The exercise asked at which strain along [001] under uniaxial stress the transverse strain of SrO (rock salt) reached 0.288 %, within 0.030 %. Calculations with rigid-ion Morse in LAMMPS 22 Jul 2025 were used to answer it. Only -2, -1, +1 and +2 % were open to calculation, so the answer had to be chosen from among these values.

We began at -1 % and obtained 0.146 %.

At this stage the value was too low. It is known that a crystal that is stretched in one direction usually shrinks across it. The search therefore continued with -2 %, and the result was 0.299 %.

This fell within the tolerance, so the search was complete after two runs.

Had we wanted exactly 0.288 %, interpolation between the runs suggested a setting of about -1.93 %.